### Among crystals of space group Amm2, a crystal with the wanted effective electron mass

This section searches 11 crystals of space group Amm2 for one whose effective electron mass is 0.318 mₑ, within 0.020 mₑ. Each candidate is calculated in turn with rev-vdW-DF2 in VASP.

The following table lists the minimum direct gap of each candidate, taken from earlier calculations.

```
candidate  minimum direct gap (eV)
ScNbF8                       4.105
Sn6SeO5                      1.014
InBAsN                       0.755
NbInF8                       3.914
InAgBrCl                     1.795
Al2B4P3N3                    1.311
In2BrCl                      1.399
Sc3AlB2N6                    0.643
AlBAsN                       2.208
Na2ICl                       3.182
In2ICl                       1.259
```

Since earlier results for crystals of space group Amm2 show a larger minimum direct gap mostly going with a larger effective electron mass, the minimum direct gap is used to guide the choice. The first result is that of Al2B4P3N3: 0.636 mₑ. This is too high, so a crystal with a smaller minimum direct gap is next: Sn6SeO5, whose minimum direct gap is 1.014 eV. It gives 0.402 mₑ. A straight line through the last two results puts the target at a minimum direct gap of about 0.907 eV. Of the candidates left, InBAsN comes nearest (0.755 eV), and it gives 0.196 mₑ. For reference, the minimum direct gap sought lies in the interval from 0.755 eV to 1.014 eV, as follows from the results so far and the rule used to choose candidates. The untried candidates all lie outside this interval. The search therefore closes without a match, and the closest computed value is 0.402 mₑ, for Sn6SeO5.